Among 11 crystals of four elements, find one with a refractive index of 2.411 (tolerance 0.020). Calculations: r2SCAN in the unnamed code, one candidate per run. Here are the candidates with their band gap, taken from earlier calculations:

| candidate | structure | band gap (eV) |
|---|---|---|
| YAlCO | P6_3mc | 1.7 |
| LuYIn2O6 | Imm2 | 2.7 |
| SrCa3Nb2O9 | P-3m1 | 3.5 |
| Mg2SiGeP4 | I-4 | 1.7 |
| Cs2AgSbCl6 | Fm-3m | 1.6 |
| AlPSe2S2 | C2 | 2.1 |
| Li2Al2SeS3 | C2 | 3.8 |
| Sr2HfSnO6 | Fm-3m | 4.9 |
| Ga4CN2O | I-42m | 2.0 |
| YScAl2O6 | Imm2 | 4.4 |
| CaLa2SiO6 | R-3 | 4.7 |

Going by past results for crystals of four elements, those with a larger band gap mostly show a lower refractive index, and the candidate is chosen accordingly.

First candidate Mg2SiGeP4, result 2.842.

Above the target. A larger band gap is tried with SrCa3Nb2O9 (3.5 eV), which gives 1.920.

Joining the last two results by a straight line, the target falls at a band gap of about 2.5 eV. Next is LuYIn2O6, at 2.7 eV: 2.047.

Fell short. Next, Ga4CN2O, whose band gap is smaller at 2.0 eV, gives 2.405.

It matches 2.411, which ends the search after four runs.